Calculations with PBE in VASP determine at which strain along [1-100] under uniaxial stress the volume per atom of Al2InP3 (P3m1) reaches 22.825 Å³, to within 0.020 Å³. Only the settings -1, 0, +1 and +2 % can be computed.

The first run, at 0 %, gives 22.595 Å³. So far the result is too low. Because stretching a crystal usually gives it more volume, the search moves to +2 %. The result there is 22.819 Å³. The result lies close enough to 22.825 Å³, within the tolerance, and the search is complete.